Search among crystals of three elements for a given minimum direct gap

Which of 12 crystals of three elements has a minimum direct gap of 1.334 eV, within 0.200 eV? The minimum direct gap is calculated with r2SCAN+D3(BJ) in the unnamed plane-wave code, one candidate at a time. The formation energy of each candidate, taken from earlier calculations, is listed below.

| candidate | structure | formation energy (eV/atom) |
|---|---|---|
| HfSiO4 | I4_1/amd | -3.488 |
| Al3PN2 | Amm2 | -0.352 |
| YTaO4 | P-4m2 | -3.365 |
| Zn6Se5S | R3 | -0.854 |
| TeH6C8 | P2_1 | 0.029 |
| W2SeS3 | P3m1 | -0.896 |
| AlB2N3 | R32 | -0.902 |
| Mo4Te3Se5 | Pm | -0.567 |
| Li2ClF | P4/mmm | -2.481 |
| SnSeS | P2/m | -0.515 |
| Mg2Al2Se5 | P-3m1 | -1.214 |
| Hf3TiO8 | Pmm2 | -3.629 |

Previous results show that, for crystals of three elements, the formation energies and minimum direct gaps mostly move in opposite directions: a higher formation energy goes with a smaller minimum direct gap. The choice was made accordingly.

The first candidate is HfSiO4. Its minimum direct gap comes out as 6.409 eV. Since the result is too high, Al3PN2 follows, its formation energy being higher at -0.352 eV/atom. It gives 1.094 eV. From a straight line through the latest two points, a formation energy of about -0.494 eV/atom is expected. SnSeS (-0.515 eV/atom) is calculated next: 1.323 eV. This matches the target within the tolerance, and the search ends with this crystal.